Among 11 oxygen vacancies, which one has a defect formation energy of 6.7 eV (within 0.2 eV)? We compute candidates singly with PBEsol in the unnamed code. From earlier calculations we already know the maximum shift of a host atom of every candidate. The table collects these values.

| candidate | crystal structure | defect | max. shift of a host atom (Å) |
|---|---|---|---|
| Al2CoO4 | spinel | O vacancy, cell of 55 atoms | 0.325 |
| Ge2SnO6 | C2 | O vacancy (site 3 of 3), cell of 35 atoms | 0.319 |
| Hf2GeSnO8 | Immm | O vacancy (next to 1 Ge, 1 Hf and 1 Sn), cell of 35 atoms | 0.608 |
| TiO2 | P4_2/mnm | O vacancy, −1% biaxial strain in the (001) plane, cell of 47 atoms | 0.363 |
| LaCe2O3 | P-3m1 | O vacancy (next to 6 Ce), cell of 23 atoms | 0.028 |
| ZrTi3O8 | P2/m | O vacancy (site 2 of 4), cell of 47 atoms | 0.316 |
| MgMnTeO6 | P312 | O vacancy, cell of 26 atoms | 0.263 |
| ScTaO4 | P2/c | O vacancy (next to 2 Sc and 1 Ta), cell of 23 atoms | 0.066 |
| WMoO6 | P4/nmm | O vacancy (next to 1 Mo), cell of 31 atoms | 0.604 |
| Sr2ZrTiO6 | I4/m | O vacancy (site 2 of 2), cell of 39 atoms | 0.091 |
| Sc6In2O | Fm-3m | O vacancy, cell of 35 atoms | 0.013 |

Earlier results on oxygen vacancies guide the search. In that group, crystals whose maximum shift of a host atom is larger mostly have a lower defect formation energy. The search begins with the O vacancy in WMoO6 and obtains 2.3 eV. We need a smaller maximum shift of a host atom and take the O vacancy in LaCe2O3, with 0.028 Å. It returns 7.0 eV. Fitting a straight line to the last two results places the target at a maximum shift of a host atom of about 0.065 Å. The O vacancy in ScTaO4, at 0.066 Å, is the closest of those left, and its result is 6.8 eV. With this the target 6.7 eV is reached, and this crystal is our answer. The search uses three runs.